The aim was to find which of 10 crystals that contain lutetium had a density of states near the Fermi level of 0.40 states/eV per atom, within 0.02 states/eV per atom. The density of states near the Fermi level was calculated for one candidate at a time with PBE in CP2K. The structures used here came from an earlier relaxation with PBEsol.

Known values of the mean atomic mass for the candidates were as follows:

```
candidate	structure	mean atomic mass (u)
LuSe	rock salt	126.97
LuS	rock salt	103.52
LuY	R-3m	131.94
Lu2AlAs3	P-6m2	100.28
LuScPCl	R3m	71.59
LuCrAsS	P4/nmm	83.49
LaLuMgGe2	Cmmm	96.69
LuZrPt4	F-43m	174.42
LuCu2Si2	I4/mmm	71.65
LuMgScGe2	Cmmm	77.90
```

Previous results for crystals that contain lutetium indicated that the density of states near the Fermi level mostly rose with the mean atomic mass, those with a higher mean atomic mass having a higher density of states near the Fermi level. The search followed this.

1. The calculation for LuSe, taken first, gave 0.45 states/eV per atom.
2. The value was above the target. A lower mean atomic mass was needed, and LuS, at 103.52 u, gave 0.40 states/eV per atom.

The crystal sought had been found, after two runs.